The task is to find the pressure at which Al5BP3N3 (Cm) has a lattice parameter c of 8.1884 Å, to within 0.0080 Å. The calculations use PBEsol in Quantum ESPRESSO. Only the following settings are available for runs: 0, 3, 6 and 12 GPa.

Starting at 6 GPa, we find 8.1341 Å.

Because pressure usually shortens the lattice parameters, a result that is too low points toward 0 GPa. Running at 0 GPa, we obtain 8.2409 Å.

The linear estimate from the last two runs is about 2.9 GPa. The nearest setting we can use is 3 GPa, and it yields 8.1856 Å.

We have reached the target of 8.1884 Å within the tolerance, which ends the search.